### Search over biaxial strain in the (001) plane for a target density in Mg2CdGeS4 (Cm)

For Mg2CdGeS4 (Cm), runs with r2SCAN+rVV10 in VASP 6.6.1 search for the biaxial strain in the (001) plane that brings the density to 3.93 g/cm³, within 0.01 g/cm³. Runs are possible only at 0, +1, +2 and +3 %.

With 0 % as the starting point, the value is 3.99 g/cm³. It is known that stretching a crystal usually lowers its density. With the current value too high, that points to +2 %, and the run there gives 3.88 g/cm³. By a linear estimate, the target lies at about +1.1 %. Running at the nearest setting, +1 %, yields 3.93 g/cm³. This falls within the tolerance, so the search for 3.93 g/cm³ ends with three runs.